**Tuning the band gap of BN (P6_3/mmc) by pressure**

For BN (P6_3/mmc), the pressure is varied until the band gap is 2.87 eV within 0.03 eV. All runs use LDA in Quantum ESPRESSO 7.5. Runs are possible only at the following settings: 0, 1.5, 3 and 4.5 GPa.

First run at 0 GPa: 3.40 eV.

Because the first run, at the end of the range, already came out too high, the search moves to the remaining side and continues with 1.5 GPa: 3.17 eV.

The last two runs, joined by a straight line, put the target at about 3.5 GPa. The run at 3 GPa, nearest available, gives 3.01 eV.

By a straight line through the last two runs, the target lies near 4.3 GPa. At 4.5 GPa, the nearest available setting, the result is 2.87 eV.

This is within the tolerance. The search is complete after four runs.